I look among 11 crystals that contain cobalt for one with a maximum zone-centre phonon frequency without LO shift of 311.5 cm⁻¹, to within 6.0 cm⁻¹. Each candidate is calculated in turn with PET-OMat-S in UPET.

Table of mean nearest-neighbour distance for the candidates, taken from earlier calculations:

| candidate | structure | mean nearest-neighbour distance (Å) |
|---|---|---|
| Al3CoNi2 | P2_1/m | 2.4735 |
| Co2NiPd | P2_1/m | 2.4806 |
| CoNi2Mo2Si4 | P3m1 | 2.3546 |
| CoRu | Cm | 2.5267 |
| VCoPt2Si4 | Pm | 2.4047 |
| Al2CoCu | Heusler | 2.5253 |
| AlCo | CsCl type | 2.4692 |
| Co2Cu3 | Immm | 2.4359 |
| CoCu3 | R-3m | 2.5205 |
| FeCo2Ni | P2/m | 2.4933 |
| Mg2Co3Ni3C2 | P4mm | 2.0399 |

Among crystals that contain cobalt, a larger mean nearest-neighbour distance has mostly gone with a lower maximum zone-centre phonon frequency without LO shift in earlier results, so I let the mean nearest-neighbour distance guide my choice.

I begin with Al3CoNi2 and get 358.4 cm⁻¹.

That is above the target. I move to a larger mean nearest-neighbour distance and take Al2CoCu (2.5253 Å), which gives 312.2 cm⁻¹.

This crystal meets the target of 311.5 cm⁻¹, and the search is over.